The aim was to find the pressure at which the mean nearest-neighbour distance of CaSe (rock salt) came to 2.8924 Å, within 0.0080 Å. The runs used r2SCAN in VASP 6.6.1. Only a fixed set of settings was available for the simulations: 0, 1.5, 3 and 6 GPa.

The initial run was made at 6 GPa and gave 2.8778 Å.

With the current value too low, the search drew on a basic fact: pressure usually brings the atoms closer together. Following it, the next run was made at 3 GPa and gave 2.9195 Å.

No setting hit the mark. The neighbours 3 GPa and 6 GPa bracketed 2.8924 Å, yet both missed by more than the tolerance allowed. Of the two, 6 GPa came closest, with 2.8778 Å, and a straight line through both results crossed the target near 4.9 GPa.